# A target band gap among crystals of space group I-42d

Using the unnamed code and r2SCAN, the band gap of 14 crystals of space group I-42d is calculated one candidate at a time until a value of 0.679 eV within 0.100 eV is found.

Listed below is the mean nearest-neighbour distance of every candidate, as known from earlier calculations.

\begin{tabular}{lr}
\hline
candidate & mean nearest-neighbour distance (Å) \\
\hline
GaCuS2 & 2.29 \\
Ga2SiS & 2.39 \\
TlCuSe2 & 2.49 \\
MgHgTe2 & 2.81 \\
CdZnS2 & 2.39 \\
GeS2 & 2.23 \\
Sc2SnTe & 2.83 \\
Ga2GeS & 2.42 \\
GaAuS2 & 2.35 \\
GaAgTe2 & 2.68 \\
ZnSnP2 & 2.42 \\
AlCuTe2 & 2.60 \\
CdSnP2 & 2.54 \\
Zn2SiO4 & 1.73 \\
\hline
\end{tabular}

Among crystals of space group I-42d, a larger mean nearest-neighbour distance has mostly gone with a smaller band gap in earlier results. The choice of candidate is guided by this.

For Ga2SiS, the first candidate, a band gap of 1.704 eV is obtained.

With the result too high, GaAgTe2 is calculated next, as its mean nearest-neighbour distance of 2.68 Å is larger. The value obtained is 0.740 eV.

This is the crystal that was looked for. The search is concluded after two runs.